The question here is at which biaxial strain in the (001) plane the volume per atom of C (diamond) reaches 6.020 Å³, within 0.020 Å³. Calculations with vdW-DF-cx in VASP 6.6.1 answer it. Keep in mind that we can only run the calculations at 0, +1.2, +2.4 and +3.6 %, so the answer has to be one of those settings.

A first run at 0 % gives 5.671 Å³. The current result is too low, and stretching a crystal usually gives it more volume. Putting those two together, the next setting to try was +2.4 %. It gave 5.911 Å³. If the value changed linearly, the target would be reached near +3.5 %. So the next run is at +3.6 %, the nearest setting available, giving 6.032 Å³. This is close enough to the target of 6.020 Å³, and the search ends after three runs.